Using SCAN in VASP 6.6.1, the electron affinity is calculated for one candidate after another, in order to find which of 15 films that contain magnesium reaches 3.466 eV within 0.060 eV. The crystal structures had been relaxed with PBE before these calculations.

For each candidate, the band gap has already been calculated. The values are as follows.

```
candidate         crystal structure    film  band gap (eV)
MgAl2N2(11-20)                 R-3m   9.1 Å          0.986
Mg2ZnO3(001)                   Immm  18.1 Å          1.918
MgC2(001)                    I4/mmm  14.1 Å          2.607
MgO(001)                  rock salt  17.0 Å          4.223
Mg2ZnCdO4(11-20)               P3m1   5.1 Å          1.955
Mg4TeSe3(11-20)                 R3m   6.5 Å          2.811
MgZnSeS(11-20)                 P3m1  10.1 Å          2.916
Mg3Bi2(11-20)                 P-3m1   4.7 Å          1.062
CaMgH4(100)                  P2_1/m  17.3 Å          2.939
Mg2PBr(11-20)                   R3m   8.5 Å          1.562
MgSiN2(110)                   I-42d   9.8 Å          2.993
Mg2SeS(11-20)                  P3m1  10.3 Å          3.507
MgCdSeS(11-20)                 P3m1   8.4 Å          2.526
MgMnS2(010)                      Cm   7.3 Å          1.497
MgAlGaO4(11-20)                 R3m   6.3 Å          2.950
```

The choice is guided by earlier results for films that contain magnesium: where the band gap is larger, the electron affinity mostly takes a smaller value.

Starting with MgO(001), the calculated electron affinity is 1.290 eV. To raise the result, the search moves to a smaller band gap: Mg2PBr(11-20), with 1.562 eV, gives 3.864 eV. A straight line through the last two results puts the target at a band gap of about 1.973 eV. Of the crystals left, Mg2ZnCdO4(11-20) comes nearest, with 1.955 eV. It gives 3.837 eV. To lower the result, the search moves to a larger band gap: MgCdSeS(11-20), with 2.526 eV, gives 3.818 eV. As the value exceeds the target, the next candidate should have a larger band gap. This is MgAlGaO4(11-20), at 2.950 eV, which gives 3.507 eV. The result matches the target of 3.466 eV within the tolerance, so this crystal is the one looked for, found after five runs.